The question is at which share of Y replaced by Mg the bulk modulus of YB2 (P6/mmm) reaches 155.51 GPa, within 1.00 GPa. We answer it with PBEsol calculations in VASP. Any run has to use one of 0, 33.3, 66.7 and 100 %. Settings in between are not available.

At 100 % the result is 152.55 GPa. The first run used a setting at the end of the range. Its result was too low. Only settings on one side remain. The next run uses 33.3 %. It gives 163.48 GPa. From the last two runs, a straight line gives about 82 %. Closest available is 66.7 %, which gives 157.95 GPa. So the search ends without a match. 66.7 % and 100 % are adjacent settings that bracket 155.51 GPa, but neither is close enough. Of the two, 66.7 % is closer, giving 157.95 GPa. A linear estimate puts the crossing at about 82 %.